## The biaxial strain in the (0001) plane at which SiC (wurtzite) reaches a target strain normal to the plane

We determine the biaxial strain in the (0001) plane at which SiC (wurtzite) has a strain normal to the plane of −0.44 %. The tolerance is 0.05 %. Calculations use Tersoff as implemented in LAMMPS 22 Jul 2025. Calculations are available only at -2, -1, +1 and +2 %.

We begin with +1 %, which gives −0.23 %.
The current result is too high. It is known that a crystal that is stretched in a plane usually gets thinner across it. This points to +2 %, which yields −0.44 %.
This is within the tolerance, so no further run is needed.